The question addressed here is what biaxial strain in the (100) plane gives PtSnS4 (P2/m) a minimum direct gap of 1.03 eV, allowing a deviation of 0.01 eV. It is answered by calculations with LDA in Quantum ESPRESSO 7.5. All calculations start from structures relaxed with PBE+D3(BJ). The available settings are limited to -1, -0.5, 0, +0.5 and +1 %.

The first run, at 0 %, gives 0.97 eV. This is below the target. Since a single run does not show which direction to take, a second run is made at +0.5 %, giving 0.90 eV.

According to a straight line through the last two values, the target should be met at roughly -0.43 %. The run at -0.5 %, the nearest setting available, gives 1.03 eV. This result is close enough to the target, within the stated tolerance, and the search ends at this point.

The table below lists each run described above, in the sequence in which it was performed.

| strain (%) | minimum direct gap (eV) |
|---|---|
| 0 | 0.97 |
| 0.5 | 0.90 |
| -0.5 | 1.03 |